Finding the share of Sc replaced by In that gives MgSc6HfO12 (C2) its wanted effective electron mass

At which share of Sc replaced by In does the effective electron mass of MgSc6HfO12 (C2) reach 0.496 mₑ, within 0.006 mₑ? Calculations with PBE in Quantum ESPRESSO 7.5 answer this. The available runs use 33.3, 50, 83.3 and 100 %, and nothing lies in between.

We start at 83.3 % and obtain 0.323 mₑ. We need a second point, because the value is too low and one run does not show the way. At 50 % we get 0.497 mₑ. The result falls within the tolerance, which completes the search. An interpolation between the runs places exactly 0.496 mₑ at about 50.2 %.